A crystal with a set transverse speed of sound among crystals of space group Imm2 that contain sulfur

Search over 10 crystals of space group Imm2 that contain sulfur. Target transverse speed of sound: 1.93 km/s within 0.06 km/s. Each candidate is a separate PET-OMAD-S calculation in UPET 0.3.1. Known volumes per atom from earlier calculations, listed by candidate:

| candidate | volume per atom (Å³) |
|---|---|
| Sc2GeSeS3 | 20.60 |
| BeCd2SeS2 | 21.79 |
| ZnCd4Se2S3 | 24.74 |
| Cd5TeSe2S2 | 27.76 |
| MgCd2S3 | 23.95 |
| TaNbCS | 13.12 |
| Cd2HgS3 | 24.92 |
| Cd2HgSeS2 | 26.00 |
| Cd3SeS2 | 25.81 |
| Zn3Hg2SeS4 | 22.07 |

Among crystals of space group Imm2 that contain sulfur, a larger volume per atom mostly goes with a lower transverse speed of sound. This is known from earlier results. The search uses it to pick candidates.

Candidate 1 is BeCd2SeS2. The calculated transverse speed of sound is 2.23 km/s. Too high. So the next pick has a larger volume per atom. ZnCd4Se2S3, with 24.74 Å³, gives 1.90 km/s. The target was 1.93 km/s. This crystal meets it. No further candidates are needed.